# A search over crystals of space group P4/mmm for a given shear modulus

The question here is which of 12 crystals of space group P4/mmm has a shear modulus of 25.70 GPa, within 4.00 GPa. The shear modulus is calculated with PET-MAD-S 1.6 in UPET, one candidate at a time.

Here is the volume per atom of each candidate, as known from earlier calculations:

```
candidate,volume per atom (Å³)
AgPt,16.19
Sr6GeSN2,26.45
ZrAg5,18.34
LuGaIn2,21.73
AgPd,16.06
RhW,14.64
Al3CuRu2,13.15
CsAgClF,29.73
Ca3PbF8,14.44
Ga5InN6,10.00
HfNbN2,11.22
Ga2Ru,16.79
```

The choice was guided by earlier results for crystals of space group P4/mmm, where those with a larger volume per atom mostly had a lower shear modulus.

I started with RhW, which gave 118.87 GPa. That is too high, so the next candidate has a larger volume per atom: Sr6GeSN2, with 26.45 Å³. It gave 27.76 GPa. That matches the target of 25.70 GPa within the tolerance, so this is the crystal I was looking for. It took two runs to find it.